For ZnCdSeS (P3m1), the pressure is sought at which the maximum zone-centre phonon frequency without LO shift equals 314 cm⁻¹ to within 2 cm⁻¹. Each run uses MACE-MPA-0+D3(BJ) in MACE. Calculations are available only at 0, 2, 4 and 6 GPa.

We start at 0 GPa, which gives 272 cm⁻¹. The first run sat at the limit of the available settings and fell short of the target. The next run, with 2 GPa, gives 287 cm⁻¹. The last two runs, joined by a straight line, point to about 5.6 GPa. At 6 GPa, the nearest available setting, the result is 315 cm⁻¹. This run is within the tolerance, and the search concludes after three runs.

The following table collects every run described above, ordered as they were carried out.

```
pressure (GPa)  max. phonon at Γ, no LO shift (cm⁻¹)
0                                                272
2                                                287
6                                                315
```